**Searching crystals that contain niobium for a chosen maximum zone-centre phonon frequency without LO shift**

Among 10 crystals that contain niobium, one with a maximum zone-centre phonon frequency without LO shift of 334.40 cm⁻¹ is sought. The tolerance is 10.00 cm⁻¹. Calculations run one by one with MACE 0.3.16 and MACE-MPA-0.

The table below lists one value per candidate. That value is the mean nearest-neighbour distance, taken from earlier calculations.

```
candidate  structure  mean nearest-neighbour distance (Å)
Ca2NbRuO6     P4/mmm                                2.117
KBaZrNbO6      F-43m                                2.224
ScNbPb2O6     P4/mmm                                2.173
TaNb5P6          P-6                                2.452
ScNbPb2O6       Amm2                                2.059
LaLu2NbO7       Cmcm                                2.100
TiNb4N5       I4/mmm                                2.153
Sc2TaNbO8         C2                                1.953
Ca2LaNbO6       Pmm2                                2.063
ZrNbN2        P4/mmm                                2.264
```

Earlier results for crystals that contain niobium show a trend. Those with a larger mean nearest-neighbour distance mostly have a lower maximum zone-centre phonon frequency without LO shift. This guides the choice of candidate.

The first candidate is Ca2LaNbO6. Its maximum zone-centre phonon frequency without LO shift comes out as 763.62 cm⁻¹.

The target is lower. Hence TaNb5P6 is tried, whose mean nearest-neighbour distance is larger at 2.452 Å. Its value is 333.29 cm⁻¹.

This is the crystal sought. The search stops after two runs.